Target density of AlBN2 (Cm) via control of biaxial strain in the (001) plane

This search determines the biaxial strain in the (001) plane that brings the density of AlBN2 (Cm) to 3.09 g/cm³, within 0.01 g/cm³. Calculations use PW91 and are performed in SIESTA 5.4.2. Runs are available only at the following settings: -1, -0.5, 0, +0.5 and +1 %.

First run: setting 0 %, result 3.07 g/cm³. Because stretching a crystal usually lowers its density, and the value obtained so far is too low, the search moves to -1 %. This run gives 3.12 g/cm³. A straight line through the two most recent results crosses the target at approximately -0.40 %. Calculated at -0.5 %: 3.10 g/cm³. The result agrees with the target of 3.09 g/cm³ within the tolerance. The search is complete after three runs.

The table records each run in the sequence in which it was performed.

\begin{tabular}{lr}
\hline
strain (\%) & density (g/cm³) \\
\hline
0 & 3.07 \\
-1 & 3.12 \\
-0.5 & 3.10 \\
\hline
\end{tabular}